**A target work function among films that contain magnesium**

Sought: a crystal among 11 films that contain magnesium with a work function of 6.018 eV, to within 0.060 eV. Calculations use r2SCAN in the unnamed plane-wave code, one candidate after another.

The table lists the mean nearest-neighbour distance for each candidate, taken from earlier calculations.

```
candidate           crystal structure                    film  mean nearest-neighbour distance (Å)
MgPd2Pt5(100)                  I4/mmm                   3.9 Å                                 2.66
LiMgBi(110)              half-Heusler                  11.4 Å                                 2.80
MgZnPd2(101)                        –  9 Å, Mg at the surface                                 2.60
Mg3Cd2Cu20P10(001)                  –  9 Å, Cd at the surface                                 2.30
MgTiTlAg(110)                   F-43m                   9.6 Å                                 2.82
MgZnO2(100)                      Cmmm                  15.5 Å                                 1.92
Ca2Mg3Cu20P10(001)                  –  9 Å, Ca at the surface                                 2.32
Li2Mg4CoAu(11-20)                R-3m                  11.3 Å                                 2.67
Mg3ZnIn2(010)                   P-62m                   9.9 Å                                 2.93
MgNi2Sn(110)                  Heusler                  10.8 Å                                 2.58
MgAl5(010)                       C2/m                   7.3 Å                                 2.78
```

Earlier results for films that contain magnesium show that those with a larger mean nearest-neighbour distance mostly have a smaller work function, and this guides the choice.

1. First up is LiMgBi(110), with a result of 3.101 eV.
2. Since the value is too low, MgZnO2(100) follows, with its smaller mean nearest-neighbour distance of 1.92 Å. The result is 6.029 eV.

This crystal meets the target within the tolerance, which ends the search.